Biaxial strain in the (001) plane and the in-plane stress of CoPdSbAs (Pmm2)

The runs below seek the biaxial strain in the (001) plane at which CoPdSbAs (Pmm2) has an in-plane stress of 1.9 GPa, within 0.4 GPa. All of them were carried out with PET-OMAD-S in UPET. Calculations in this data set can be run only at -2.4, -1.2, +1.2 and +2.4 %, and no intermediate settings are available.

Starting at -1.2 %, the value obtained is -2.0 GPa. The result up to here was too low. Given that more stretching needs more tensile stress, the appropriate next setting was +1.2 %, and it gave 1.8 GPa. This meets the target of 1.9 GPa within the tolerance, and the search stopped after two runs in total.